### Selecting among films that contain magnesium a crystal with a chosen ionisation energy

Here we search 14 films that contain magnesium for one with an ionisation energy of 9.11 eV, accepting a deviation of 0.10 eV. The calculations, made one candidate at a time, use PBE in GPAW with local orbitals. Before we begin, it is helpful to see the band gap of each candidate. The values in the table come from earlier calculations.

| candidate | crystal structure | film | band gap (eV) |
|---|---|---|---|
| MgZnF4(100) | Cmmm | 6.7 Å | 4.2 |
| MgSnPb4S6(110) | P2/m | 3.6 Å | 0.3 |
| Mg2AsI(11-20) | R3m | 8.8 Å | 1.3 |
| MgZnO2(11-20) | P3m1 | 6.6 Å | 2.2 |
| MgPbTeSe(11-20) | R3m | 6.4 Å | 0.7 |
| Mg4SiGe(11-20) | R-3m | 4.5 Å | 0.4 |
| MgSnAs2(110) | I-42d | 8.7 Å | 0.9 |
| Mg2Pb(110) | antifluorite | 4.9 Å | 0.2 |
| MgCdSeS(11-20) | P3m1 | 6.3 Å | 2.3 |
| MgTe(110) | zinc blende | 4.6 Å | 3.1 |
| Mg2SeS(11-20) | P3m1 | 8.3 Å | 3.0 |
| Mg2PBr(11-20) | R3m | 8.5 Å | 1.2 |
| MgSiO3(100) | C2/m | 15.6 Å | 3.0 |
| CaMg2Bi2(11-20) | P-3m1 | 7.2 Å | 0.4 |

Within films that contain magnesium, earlier results show that the ionisation energy is mostly higher when the band gap is larger. This observation guides the choice that follows.

To begin with, we calculate MgSiO3(100) and find an ionisation energy of 6.54 eV.

The result falls short of the target. Following the rule of thumb, we move to a larger band gap and calculate MgZnF4(100), whose band gap is 4.2 eV. The result is 9.16 eV.

This is the crystal we were looking for, and the search ends here after two runs.